Selecting one of the crystals that contain aluminium by its bulk modulus

This search goes through 13 crystals that contain aluminium to find a bulk modulus of 65.7 GPa within 8.0 GPa. The calculations use PET-OMat-S+D3(BJ) in UPET, one candidate at a time. For each candidate, the formation energy has been calculated before. These values are summarised in the table that follows.

| candidate | structure | formation energy (eV/atom) |
|---|---|---|
| AlGa2In3Se3S3 | Cm | −0.58 |
| ScAl2Ga2N5 | P-1 | −1.02 |
| AlGa2SbAs2 | P1 | −0.23 |
| ScAlN2 | C2 | −1.67 |
| Al3GaRu2 | C2 | −0.62 |
| Al5As2P3 | I-4m2 | −0.51 |
| ScAl2GaIn2N6 | Cm | −0.87 |
| Al4Se3S | P3m1 | −0.71 |
| AlGaInAs3 | P1 | −0.28 |
| Al5As2P3 | R3m | −0.50 |
| Al2AsP | Pmn2_1 | −0.49 |
| Sc5AlGaN7 | Cm | −1.70 |
| Sc2AlIn2N5 | R3m | −1.01 |

For crystals that contain aluminium, earlier results link the formation energy to the bulk modulus. Those with a higher formation energy mostly have a lower bulk modulus. The search makes use of this trend.

1. The first calculation, for Al2AsP, gives 80.8 GPa.
2. This result is too high, so the next candidate should have a higher formation energy. It is AlGaInAs3, with a formation energy of −0.28 eV/atom, and gives 63.8 GPa.

The result agrees with the target of 65.7 GPa within the tolerance. This crystal is the one looked for.